Screening films with (110) faces for a target electron affinity

To find a crystal among 8 films with (110) faces whose electron affinity equals 4.730 eV within 0.070 eV, we calculated the electron affinity candidate by candidate using optB88-vdW in SIESTA 5.4.2.

For each candidate, the band gap obtained in earlier calculations is given in the table below.

| candidate | crystal structure | film | band gap (eV) |
|---|---|---|---|
| LiCl(110) | rock salt | 10.7 Å | 5.2 |
| Si(110) | diamond | 3.8 Å, H-capped | 2.2 |
| CdSnP2(110) | I-42d | 6.3 Å | 0.6 |
| ZrSnS4(110) | Imma | 5.1 Å | 0.8 |
| Cd3Te2Se(110) | – | 14 Å, Se at the surface | 1.0 |
| Cd3Te2S(110) | – | 14 Å, S at the surface | 0.8 |
| SiC(110) | zinc blende | 12.3 Å, H-capped | 2.0 |
| CdTe(110) | – | 14 Å, Te at the surface | 1.1 |

The choice of candidates was guided by earlier results for films with (110) faces, in which a larger band gap mostly goes together with a smaller electron affinity. For the first candidate, SiC(110), we obtain an electron affinity of 3.326 eV. As the value lies below the target, the search continued with CdSnP2(110), which has a smaller band gap of 0.6 eV and gives 4.774 eV. This candidate is accordingly the crystal in question, which brought the search to an end.